At what biaxial strain in the (001) plane does the mean nearest-neighbour distance of Al4Sb3As (I-42m) reach 2.5411 Å, to within 0.0020 Å? We answer this with calculations using PBEsol in Quantum ESPRESSO. Calculations are possible at -2.4, -1.2, 0, +1.2 and +2.4 %, but not at any setting in between.

The first calculation is made at 0 % and gives 2.5511 Å.
The current value is too high, and stretching a crystal usually moves its atoms apart. This points towards −2.4 %, where the result is 2.5305 Å.
A linear estimate from the last two runs puts the target at about −1.2 %. The nearest setting we can use is −1.2 %, giving 2.5407 Å.
The target of 2.5411 Å is met within the tolerance, and the search ends here.